# On the biaxial strain in the (11-20) plane required for a given volume per atom of GaInAs2 (P3m1)

For GaInAs2 (P3m1), the biaxial strain in the (11-20) plane is sought at which the volume per atom comes to 25.958 Å³, within 0.040 Å³. Each run is a calculation with PBEsol in VASP 6.6.1. The set of settings at which calculations were possible is limited to -0.75, 0, +0.75 and +1.5 %.

Calculated at 0 %, the value is 25.441 Å³. The value obtained so far is too low. Since stretching a crystal usually gives it more volume, the next run uses +1.5 %, which gives 25.952 Å³. This lies within the tolerance around the target of 25.958 Å³, and the search ends after two runs.